To find the biaxial strain in the (010) plane that gives ZrTi3O8 (P2/m) a minimum direct gap of 2.50 eV (within 0.01 eV), I ran the unnamed code with r2SCAN at several settings. The calculations can only be done at -3, -2, -1 and 0 %, so those are the values to pick from.

I started at 0 %. That gave 2.40 eV.
Since the first setting sits at the edge of the range and fell short, only one direction is open. I ran -1 % next. The result is 2.42 eV.
Still short of the target, though the direction was right. I tried -2 % next. The result was 2.46 eV.
A linear estimate from the last two runs puts the target near -3.0 %. I used -3 %, the closest setting available. The result was 2.51 eV.
This lies within the tolerance of the target. The search took four runs.